Target: a density of 7.763 g/cm³ for HfTi2WSi4 (Pm), with a tolerance of 0.010 g/cm³. The setting to vary is the biaxial strain in the (010) plane, and the calculations use PBE in VASP. Only the settings 0, +1, +2 and +3 % are available, so the search is limited to these values.

The first run, at +2 %, gives 7.614 g/cm³. The value so far is too low. Since stretching a crystal usually lowers its density, we move to +1 %, which gives 7.688 g/cm³. Following a straight line through the two latest results, the target should lie near 0.0 %. The run at 0 %, the nearest setting, gives 7.761 g/cm³. That is within the tolerance, and the search ends after three runs.